The task is to find, among 13 crystals of space group C222, one with a density of states near the Fermi level of 0.645 states/eV per atom, give or take 0.010 states/eV per atom. Candidates are calculated one by one with PBEsol in CP2K 2026.2.

Earlier calculations already give the volume per atom of each candidate, as the table below shows.

```
candidate   volume per atom (Å³)
Nb2MnSi6                  13.597
Pd2SiGe                   15.397
AuPdSn8                   25.625
Ga4CdNiBi4                24.889
Ti2NbGe6                  16.084
Ti2SiGe                   16.243
AlSi2S6                   27.343
AlSi2O6                   15.170
Ti2TaGe6                  16.002
Ti2VGe6                   15.500
SiGeSn2                   22.962
AlSi2Se6                  32.846
SiGePb2                   25.554
```

For crystals of space group C222, past results indicate that the volume per atom and the density of states near the Fermi level tend to rise together. A larger volume per atom therefore points to a higher density of states near the Fermi level, which informs the next choice.

For SiGeSn2, the first crystal calculated, the density of states near the Fermi level is 0.435 states/eV per atom.

Too low, so we turn to a larger volume per atom, choosing AlSi2Se6 (32.846 Å³), which gives 0.641 states/eV per atom.

That settles it: this is the crystal that meets the target of 0.645 states/eV per atom.